**Searching among films with (110) faces that contain oxygen for a target electron affinity**

We have 11 films with (110) faces that contain oxygen and want one with an electron affinity of 6.5 eV, give or take 0.1 eV. The electron affinity is calculated with PBE, using VASP 6.6.1, for one crystal at a time.

Before starting, it helps to look at what is already known. The band gap of each candidate has been calculated before and is given below.

```
candidate     crystal structure                     film  band gap (eV)
CaSeO3(110)                Pnma                    7.8 Å            4.1
ZnBeO2(110)               I-42d                    4.6 Å            2.7
MgZnO2(110)              P4/mmm                    6.4 Å            1.1
ZrTiO4(110)              Pmc2_1                    3.6 Å            3.7
HfO2(110)              I4_1/amd                    5.7 Å            3.8
VCrO4(110)               I4_1md                    6.8 Å            0.3
SnO2(110)                rutile                   10.2 Å            0.7
TaAlO4(110)                C2/m                    7.2 Å            4.0
Zn2CdO3(110)                  –  10 Å, Cd at the surface            0.4
Ta2O5(110)                 Cmmm                   14.9 Å            2.3
Y2Si2O7(110)               C2/m                    5.4 Å            3.7
```

We can use what is known about films with (110) faces that contain oxygen. In earlier results, those with a larger band gap mostly had a smaller electron affinity, and we choose the next candidate accordingly.

For ZrTiO4(110), our first candidate, the calculation gives 3.7 eV. The result is below the target, so the next candidate should have a smaller band gap. We take SnO2(110), whose band gap is 0.7 eV, and get 6.5 eV. This crystal is the one we were looking for, since its result lies within the tolerance of the target.